Which of 10 crystals of space group I-42m has a maximum zone-centre phonon frequency without LO shift of 458.87 cm⁻¹, within 20.00 cm⁻¹? The maximum zone-centre phonon frequency without LO shift is calculated with PET-OMat-S in UPET 0.3.1, one candidate at a time.

The following table gives the mean atomic mass, known in advance, for all candidates:

```
candidate	mean atomic mass (u)
AlFe6PN2	42.1
Rb3VSe4	77.9
Al2GaAsN4	31.8
Li2Cu2WS4	50.3
MgGa2Se4	68.5
Ca2GaCuSe4	66.2
Li3NbO4	22.2
Zr2HfSiO8	43.1
CdAu2GeTe4	136.2
CoCu2SiTe4	90.6
```

Earlier results for crystals of space group I-42m show that a higher mean atomic mass mostly goes with a lower maximum zone-centre phonon frequency without LO shift. This guides the choice among these candidates. We start with Ca2GaCuSe4, which gives 230.02 cm⁻¹. Since the result is too low, the next choice is Al2GaAsN4, with a lower mean atomic mass of 31.8 u. The calculation gives 621.59 cm⁻¹. A linear estimate from the last two results points to a mean atomic mass of about 46.1 u. The closest candidate left is Zr2HfSiO8, with 43.1 u. Its result is 816.16 cm⁻¹. With Zr2HfSiO8, the value went the wrong way. The mean atomic mass alone does not decide the outcome. We go on. Since the result is too high, the next choice is Li2Cu2WS4, with a higher mean atomic mass of 50.3 u. The calculation gives 470.01 cm⁻¹. Its result lies within the tolerance of the target value, 458.87 cm⁻¹. This crystal is the one sought.